YSc2In2N5 (R-3m), transverse strain. Want -0.50 %, within 0.05 %. Will scan strain along [1-100] under uniaxial stress. MACE-MPA-0+D3(BJ) calculations in MACE 0.3.16. We can compute at -2, -1, +1 and +2 % and at no other settings.

First run at -1 %: 0.28 %. +1 % is next, because a crystal that is stretched in one direction usually shrinks across it and the value so far is too high. It gives -0.26 %.

By a straight line through the last two points, the target lies at about +1.9 %. The run at +2 %, the closest setting available, gives -0.50 %. Close enough to -0.50 %. Search done after three runs.